This section looks for one among 11 crystals that contain lanthanum with a transverse speed of sound of 1.929 km/s, within 0.060 km/s. Candidates are calculated one at a time with r2SCAN in GPAW.

For each candidate, the known mean atomic mass is listed below.

```
candidate    structure  mean atomic mass (u)
LaPt2      cubic Laves                176.36
LaTlSe2           R-3m                125.31
LaSe         rock salt                108.94
LaAl2      cubic Laves                 64.29
LaTe         rock salt                133.25
LaTlS2            R-3m                101.85
LaAl3Pd2        P6/mmm                 72.12
LaScAl4          F-43m                 48.63
LaS          rock salt                 85.48
LaTl3       Cu3Au type                188.01
LaAlGe          I4_1md                 79.51
```

Among crystals that contain lanthanum, the mean atomic mass and the transverse speed of sound mostly move in opposite directions. So a higher mean atomic mass points to a lower transverse speed of sound. This guides the next choice.

The first candidate is LaAlGe. Its transverse speed of sound comes out as 3.000 km/s. The value is too high. So the search moves to a higher mean atomic mass. The next candidate is LaTe (133.25 u), which gives 1.901 km/s. LaTe gives 1.901 km/s, which meets the target.